The task is to find a biaxial strain in the (001) plane for HfZn2 (cubic Laves). At that biaxial strain in the (001) plane, the density should be 10.66 g/cm³, within 0.02 g/cm³. Calculations with PBEsol in the unnamed code answer this. The settings at which a calculation may be performed are restricted to -0.8, 0, +0.8 and +1.6 %.

At 0 %, the first run yields 10.86 g/cm³. So far the result was too high. It is known that stretching a crystal usually lowers its density. That pointed to +0.8 % as the next setting. The run gave 10.76 g/cm³. The last two runs give a straight line. That line hits the target at roughly +1.60 %. So the next run is at +1.6 %. It yields 10.65 g/cm³. The target is met within the tolerance. That ends the search after three runs.